The aim here is to find the biaxial strain in the (100) plane at which CrFeNiPt (Pmm2) has a volume per atom of 12.7 Å³, within 0.1 Å³. The calculations use r2SCAN in VASP. The available runs cover -0.75, 0, +0.75 and +1.5 %, and nothing in between or beyond.

The search begins at +1.5 %, with a result of 13.2 Å³.

The value so far is too high. Since stretching a crystal usually gives it more volume, the next setting to try is +0.75 %, which gives 13.0 Å³.

That moved toward the target but fell short, so we continue to 0 % and get 12.9 Å³.

Right direction, too small a step. A run further along, at -0.75 %, comes out at 12.7 Å³.

It is within the tolerance, so the search is done after four runs.